At which strain along [001] under uniaxial stress does the uniaxial stress of ScTaSi2O8 (I-4m2) come to 5.551 GPa, within 0.700 GPa? Calculations with MACE-MPA-0+D3(BJ), run in MACE 0.3.16, are used to find out. Runs can be carried out at -2, -1, +1 and +2 %, and nowhere in between.

At −2 %, the first calculation gives −8.082 GPa. At this stage the result is too low. It is known that more stretching needs more tensile stress, so the search moved to +1 %, which gave 3.744 GPa. The last step went the right way but not far enough, so the next run is at +2 %. It gives 7.235 GPa. No setting meets the tolerance. The target of 5.551 GPa lies between the results for the neighbouring settings +1 % and +2 %, but neither is close enough. The nearer is +2 %, with 7.235 GPa, and a straight line between the two results reaches the target at about +1.5 %.